**Matching a wanted minimum direct gap among crystals that contain magnesium**

The search covers 16 crystals that contain magnesium. The goal is a minimum direct gap of 0.85 eV, within 0.10 eV. One by one, candidates get a PBEsol calculation in FLEUR. Before these calculations, the structures had been relaxed with r2SCAN. We already know the mean atomic mass of all candidates. Here it is.

```
candidate            mean atomic mass (u)
MgPb2TeO6 (Fm-3m)                      66
CsMgBiH6 (P3m1)                        41
CsMgBi (P4/nmm)                       122
SrMgO2 (P4/mmm)                        36
MgCdSnS3 (P3m1)                        59
CsMgSb (P4/nmm)                        93
MgZrN2 (P3m1)                          36
Mg3ZnSn2O8 (R-3m)                      36
Mg2AlAgTe4 (I-42m)                     87
KMgBiH6 (P3m1)                         31
Mg2TeSe (P3m1)                         64
MgSiO3 (R3c)                           20
Mg4CBr4 (I4/mmm)                       48
SrMgTe2 (R-3m)                         92
MgTiO3 (R3c)                           24
MgCu2SiSe2S2 (Fmm2)                    50
```

A rule of thumb guides the next pick. In earlier results for crystals that contain magnesium, those with a higher mean atomic mass mostly have a smaller minimum direct gap.

1. We start with Mg2AlAgTe4. The result is 1.63 eV.
2. That is too high. So the next crystal should have a higher mean atomic mass. We pick CsMgSb, with 93 u. It gives 0.88 eV.

This crystal is the one that was sought, and the search stops.